Searching crystals that contain indium for a target formation energy

Among 8 crystals that contain indium, we seek one with a formation energy of -0.989 eV/atom, allowing a deviation of 0.070 eV/atom. Each candidate is calculated separately with PBE, using VASP. The table below shows the mean nearest-neighbour distance of every candidate, as known from earlier calculations.

| candidate | structure | mean nearest-neighbour distance (Å) |
|---|---|---|
| YInN2 | P4/nmm | 2.31 |
| Sc3In2N5 | Immm | 2.27 |
| Al4In2Sb4AsP | P3m1 | 2.62 |
| Y3In2BN6 | P4mm | 2.00 |
| Ga3InSb4 | R3m | 2.71 |
| In2Au | antifluorite | 2.90 |
| MnInF4 | P-43m | 2.00 |
| Al2GaInCd2O8 | Pm | 1.99 |

For crystals that contain indium, earlier results show that the mean nearest-neighbour distance and the formation energy mostly rise together, with a larger mean nearest-neighbour distance usually meaning a higher formation energy. This pattern guided which candidates were tried. The search begins with Ga3InSb4, and the calculation gives -0.132 eV/atom. The result is too high. A crystal with a smaller mean nearest-neighbour distance is chosen next, namely Sc3In2N5, with 2.27 Å, and the calculation gives -0.990 eV/atom. This crystal is the one that was looked for, and the search stopped here.